# Crystals that contain oxygen with a desired longitudinal speed of sound

SevenNet-0 calculations in SevenNet 0.13.0, one candidate at a time, are used to find which of 11 crystals that contain oxygen reaches a longitudinal speed of sound of 6.351 km/s within 0.090 km/s. Previously calculated volumes per atom of the candidates are given below.

```
candidate,volume per atom (Å³)
Li2Pd4BiAsO8 (P4mm),13.3
Mg2Zn3O5 (I-4m2),12.4
SiO2 (P4_2/mnm),8.0
Sc2TaNbO8 (P2),12.0
Ba3Zr2NbO9 (P4/mmm),15.1
TiSiP2O (Cc),18.6
BaLaAlO4 (I4mm),13.9
Ba2TiPbO6 (P4/mmm),14.8
MgCoO3 (R-3),9.7
CaZn2CdO4 (Pm),14.4
Lu2ScAlO6 (R3),11.7
```

Among crystals that contain oxygen, a larger volume per atom has mostly gone with a lower longitudinal speed of sound in earlier results, and this guides the search.

The calculation begins with Lu2ScAlO6 and yields 5.988 km/s. To raise the result, the next candidate has a smaller volume per atom: MgCoO3 at 9.7 Å³, yielding 6.346 km/s. With this result, the crystal matching 6.351 km/s is found.